For GaInP2 (P-4m2), the biaxial strain in the (001) plane is varied until the density is 4.469 g/cm³ within 0.004 g/cm³. All runs use CHGNet 0.3.0 in the chgnet package. No settings other than -2.4, -1.2, 0, +1.2 and +2.4 % are available for runs.

First run at 0 %: 4.443 g/cm³. The current value is too low. It is known that stretching a crystal usually lowers its density. The next setting is therefore -1.2 %, giving 4.470 g/cm³. This is within the tolerance. The search is complete after two runs.